The task is to determine at which pressure the Fermi velocity of HfTiN2 (P4/mmm) comes to 7.86 ×10⁵ m/s within 0.01 ×10⁵ m/s. Each run is a PBEsol calculation in SIESTA 5.4.2. Only the settings 0, 2.5, 5, 7.5 and 10 GPa are open to calculation, so the search proceeds over this list alone.

At 0 GPa, the starting point, the result is 7.78 ×10⁵ m/s.

The value from the first run, made at an extreme setting, is too low. Because no setting lies further out on that side, the search must turn toward the others, and the next run, with 2.5 GPa, gives 7.86 ×10⁵ m/s.

Since this is close enough to the target of 7.86 ×10⁵ m/s, no further runs are needed.